**Matching a target maximum zone-centre phonon frequency without LO shift within crystals with the zinc-blende structure**

Looking among 15 crystals with the zinc-blende structure for a maximum zone-centre phonon frequency without LO shift of 175.55 cm⁻¹ within 20.00 cm⁻¹. Maximum zone-centre phonon frequency without LO shift is calculated for one candidate at a time, with MACE-MPA-0+D3(BJ) in MACE 0.3.16.

Bulk modulus for each candidate, from earlier calculations:

```
candidate  bulk modulus (GPa)
SiC                     222.4
AlN                     210.6
InSb                     44.9
BSb                     140.1
GaSb                     54.3
InP                      72.1
AlSb                     61.8
CdSe                     43.8
ZnSe                     65.2
GaP                      82.9
MgSe                     52.6
BAs                     185.2
AlAs                     91.2
CdS                      56.8
InAs                     58.0
```

The choice is guided by earlier results for crystals with the zinc-blende structure: where the bulk modulus is higher, the maximum zone-centre phonon frequency without LO shift is mostly higher.

First candidate: SiC, maximum zone-centre phonon frequency without LO shift 761.53 cm⁻¹.

The result is too high, so CdSe follows, its bulk modulus lower at 43.8 GPa. Result 158.39 cm⁻¹.

This is the crystal sought, found after two runs.